Calculations with PET-OMat-S in UPET are used to find the pressure at which the minimum optical phonon frequency of SrCu2O3 (Cmmm) equals 104.2 cm⁻¹ to within 2.0 cm⁻¹. Within this work, runs are possible at 0, 1.5, 3 and 4.5 GPa and at no other settings.

A first run is made at 0 GPa and gives 78.2 cm⁻¹.

Because the opening run already used the outermost setting and came out too low, the search could move in one direction only. The next run used 1.5 GPa, with the result 96.6 cm⁻¹.

Although the last step moved toward the target, it fell short, and 3 GPa is tried next, giving 104.2 cm⁻¹.

This is within the tolerance, so the search ends here.